Among 12 crystals that contain aluminium, we look for a minimum direct gap of 1.428 eV, within 0.090 eV, by computing one candidate at a time with HSE06@PBE in GPAW. The geometries stem from an earlier relaxation at the PBEsol level.

All candidates come with a known mean atomic mass, given in the following table.

\begin{tabular}{lr}
\hline
candidate & mean atomic mass (u) \\
\hline
AlGaSe3 (Pmn2\_1) & 67 \\
Al8Sb4AsP3 (R3m) & 54 \\
Al2InAsP2 (I-4m2) & 51 \\
AlIn4SbAs5P (Cm) & 84 \\
Al2Ga2SbAs3 (Pm) & 67 \\
Al5In3Sb8 (Cm) & 91 \\
Al2InP3 (Cm) & 44 \\
Al3InAs4 (P-43m) & 62 \\
AlInAs2 (R3m) & 73 \\
AlP (wurtzite) & 29 \\
SrAl2SnO6 (R32) & 36 \\
Al3Ga5N8 (P3m1) & 34 \\
\hline
\end{tabular}

The choice of candidates follows a trend seen in earlier results for crystals that contain aluminium. In these, a higher mean atomic mass usually comes with a smaller minimum direct gap.

The search begins with AlIn4SbAs5P, which yields 0.929 eV. To bring the value up, we move to AlInAs2, which has a lower mean atomic mass (73 u). Its result is 1.248 eV. A lower mean atomic mass should raise the result, so we calculate AlGaSe3, with 67 u, and find 1.491 eV. The value matches the target of 1.428 eV within the tolerance, so this crystal ends the search after three runs.